Calculations with SevenNet-l3i5+D3(BJ) in SevenNet were used to find at which share of S replaced by Se the volume per atom of HfS2 (CdI2 type) came to 21.95 Å³, within 0.10 Å³. Calculations could be carried out only at 0, 12.5, 50, 75 and 100 %.

A first calculation at 75 % yielded 23.87 Å³. With the result too high and no direction yet known, the next run was placed at 100 %. It gave 24.49 Å³. With the change in the wrong direction, the search went to the other side, to 50 %. The result was 23.19 Å³. A straight line through the last two runs reached the target at about 2 %. The nearest available setting, 0 %, gave 21.65 Å³. The straight line through the two most recent results crossed the target near 10 %. At 12.5 %, the nearest available setting, the result was 22.02 Å³. The target of 21.95 Å³ was thereby met within the tolerance, and the search ended after five runs.